This section records a search among 10 crystals of space group R-3m for one with a density of 6.82 g/cm³, with a tolerance of 0.20 g/cm³. Candidates are calculated one after another with SevenNet-0 using SevenNet. The search is guided by the mean atomic mass, known for all candidates and given below.

```
candidate  mean atomic mass (u)
YGa4N5                     43.8
RbIF2                      62.6
Hf2CO                      96.2
Nb2CN                      53.0
Pb2NCl                    116.0
GaCuF4                     34.9
Ca2Hg3Ge                  125.8
Mg3Cd2O5                   37.8
RbKSn2O3                   58.6
In2Co3S2                   67.2
```

Among crystals of space group R-3m, a higher mean atomic mass has mostly gone with a higher density in earlier results, and the choice of candidates is guided by this.

The first candidate is Ca2Hg3Ge, with a density of 8.23 g/cm³. Too high, so the search moves to a lower mean atomic mass. Pb2NCl, at 116.0 u, yields 8.24 g/cm³. The result for Pb2NCl moved away from the target, against the rule of thumb, so mean atomic mass is not all that counts. The search continues. Since the result exceeds the target, Hf2CO is chosen next for its lower mean atomic mass of 96.2 u. Its value is 13.29 g/cm³. This goes against the rule of thumb: Hf2CO lies further from the target, showing that mean atomic mass is not the whole story. The search goes on. Since the result exceeds the target, GaCuF4 is chosen next for its lower mean atomic mass of 34.9 u. Its value is 5.12 g/cm³. A linear estimate from the last two results places the target at a mean atomic mass of about 47.7 u. The nearest remaining candidate is YGa4N5, at 43.8 u, which yields 6.72 g/cm³. Being within the tolerance, this crystal satisfies the search, and no further candidates are examined.